# The volume per atom of GaCuSe2 (P4/mmm) as a function of strain along [001] under uniaxial stress

This section reports on a search for the strain along [001] under uniaxial stress at which GaCuSe2 (P4/mmm) attains a volume per atom of 17.65 Å³, with a tolerance of 0.03 Å³. All runs use PBEsol in Quantum ESPRESSO 7.5. The available settings are limited to -3, -1.5, 0, +1.5 and +3 %, and calculations at intermediate values are not possible.

The initial run was made at 0 % and produced 17.72 Å³.

The value obtained so far is too high. Since stretching a crystal usually gives it more volume, the next run was made at -1.5 %, which gives 17.56 Å³.

No setting meets the tolerance. The neighbouring settings -1.5 % and 0 % give results on either side of the target of 17.65 Å³, but neither lies close enough to it. The closer of the two is 0 %, at 17.72 Å³. Linear interpolation between the two results places the target at approximately -0.7 %.